## Which thickness of a film with (110) faces brings the ionisation energy of LiCl (rock salt) to a set value

At which thickness of a film with (110) faces does LiCl (rock salt) have an ionisation energy of 6.59 eV, within 0.02 eV? To find out, we run PBEsol calculations in Quantum ESPRESSO at several settings. Here the available settings are 5.4, 9, 12.6 and 16.1 Å, and results exist for no others.

We begin at 16.1 Å and obtain 6.67 eV. We started at one end of the available settings, and the value there is too high. Only the settings on the opposite side can help, so the next run uses 12.6 Å and yields 6.66 eV. The last step went the right way but not far enough, so the next run is at 5.4 Å, further on. It gives 6.33 eV. The target now lies between the results at 5.4 Å and 12.6 Å, so the next run is at 9 Å, between the two. It gives 6.60 eV. That is close enough to the target, and the search is complete after four runs.